To find which of 10 crystals that contain potassium reaches a band gap of 4.463 eV to within 0.090 eV, candidates were calculated in turn using HSE06@PBE as implemented in GPAW. All calculations start from geometries that had been relaxed with PBEsol.

The following table lists the candidates with their previously known mean atomic masses.

```
candidate,structure,mean atomic mass (u)
KAlO2,Fd-3m,24.52
K3GaO3,C2/m,33.57
KBaNbPbO6,F-43m,57.25
RbKPtCl6,F-43m,59.15
KC,I4_1/acd,25.55
KSnSb,P6_3mc,93.19
KAgF4,I4/mcm,37.16
K4PbI6,Pbam,102.27
RbKAl2F8,Cmmm,27.54
K4Br3Cl,Im-3m,53.94
```

Earlier results for crystals that contain potassium show that those with a higher mean atomic mass mostly have a smaller band gap, and this trend guided the choice. For RbKPtCl6, the first crystal calculated, the band gap is 3.200 eV. The result lies below the target, and the search moves to a lower mean atomic mass. For KAgF4 (37.16 u) the calculation yields 3.883 eV. This is too low, so a crystal with a lower mean atomic mass is taken next: RbKAl2F8, with a mean atomic mass of 27.54 u. It gives 9.424 eV. The straight line connecting the two most recent results reaches the target at a mean atomic mass of about 36.15 u, so K3GaO3, with 33.57 u, is calculated next. It gives 4.440 eV. This crystal is therefore the one that was sought, and the search ended there.